Goal: find the pressure at which the lattice parameter a of HfTi3O8 (Cm) is 12.402 Å, give or take 0.020 Å. The calculations are done with MACE-MPA-0 in MACE. The available settings are 0, 5, 10 and 20 GPa, and no others can be run.

The first result, at 0 GPa, is 12.690 Å.

We know that pressure usually shortens the lattice parameters. With the current value too high, that points toward 10 GPa, which comes out at 12.396 Å. That lands within the tolerance, so we are done after two runs.